Calculations with PBEsol in VASP, one candidate at a time, look for a refractive index of 2.32 within 0.02 among 11 crystals of four elements. Known minimum direct gaps of the candidates, taken from earlier calculations, are listed below.

\begin{tabular}{lrr}
\hline
candidate & structure & minimum direct gap (eV) \\
\hline
TiSi2SnO8 & Immm & 1.91 \\
Li2VCuS4 & P-42m & 1.55 \\
LiCSN & R3m & 4.81 \\
CuTeCN & P6\_3mc & 1.39 \\
KLaTiO4 & P4/nmm & 2.54 \\
Mg2TiSiO6 & R3 & 3.50 \\
Hf2SiGeO8 & I-4 & 4.65 \\
KMgHBr2 & Pmmm & 4.26 \\
LaYAl2O6 & R32 & 4.57 \\
Zr2HfGeO8 & P2/m & 1.84 \\
ScGaIn2N4 & P-42m & 1.34 \\
\hline
\end{tabular}

Previous results for crystals of four elements mostly pair a larger minimum direct gap with a lower refractive index, and candidates are chosen accordingly.

Candidate 1 is Li2VCuS4, with a refractive index of 2.07. Since the target is undershot, the next candidate is ScGaIn2N4, whose minimum direct gap is smaller at 1.34 eV, and it returns 2.67. The last two results, joined linearly, point to a minimum direct gap of about 1.46 eV. Of those left, CuTeCN is closest (1.39 eV). Result 2.33. The search ends with CuTeCN at 2.33, meeting 2.32 after three runs.